A search among films with (100) faces for a target ionisation energy

This section searches 11 films with (100) faces for one whose ionisation energy equals 5.07 eV, allowing a deviation of 0.06 eV. Each candidate is calculated separately in VASP with optB86b-vdW. Structural relaxation had been carried out beforehand with r2SCAN, and the resulting structures were used without further change. Values of the band gap, obtained in earlier calculations, are available for all candidates and are given below.

| candidate | crystal structure | film | band gap (eV) |
|---|---|---|---|
| BaZn2P2(100) | I4/mmm | 7.9 Å | 0.4 |
| Li2MgZrO4(100) | I-4m2 | 10.5 Å | 3.1 |
| Si3GeSn2(100) | Imm2 | 8.2 Å, H-capped | 0.6 |
| AlInP2(100) | P-4m2 | 14.0 Å | 1.0 |
| Zn5TeS4(100) | I-4m2 | 7.8 Å | 1.4 |
| PbHBrO(100) | Pnma | 10.9 Å | 2.8 |
| Si3Ge(100) | Pmn2_1 | 7.8 Å, H-capped | 1.7 |
| Al2BAsP2(100) | I-4m2 | 3.6 Å | 1.7 |
| SnPb2Se3(100) | I4/mmm | 8.6 Å | 0.8 |
| IrSnSe(100) | P2_1/c | 11.8 Å | 0.2 |
| Cd3SeS2(100) | Imm2 | 10.4 Å | 1.4 |

Among films with (100) faces, a larger band gap has generally been found to accompany a higher ionisation energy in earlier results. The selection of candidates is guided accordingly.

As the first candidate, IrSnSe(100) is calculated, yielding an ionisation energy of 4.41 eV. Since the result falls short of the target, the next candidate is chosen with a larger band gap. This is AlInP2(100), with a band gap of 1.0 eV, and its calculation yields 5.43 eV. A linear estimate from the last two results puts the target near a band gap of 0.7 eV. The closest remaining candidate is Si3GeSn2(100) (0.6 eV), which yields 4.54 eV. The straight line defined by the last two results reaches the target at a band gap of approximately 0.8 eV. The next calculation is therefore made for SnPb2Se3(100), whose band gap of 0.8 eV is closest, and gives 4.74 eV. The guiding rule, applied to the results gathered so far, confines the band gap of the wanted crystal to the range from 0.8 eV to 1.0 eV. No candidate that remains untried lies in that range, and the search accordingly concludes after four runs. Of the crystals examined, SnPb2Se3(100) came closest, with 4.74 eV.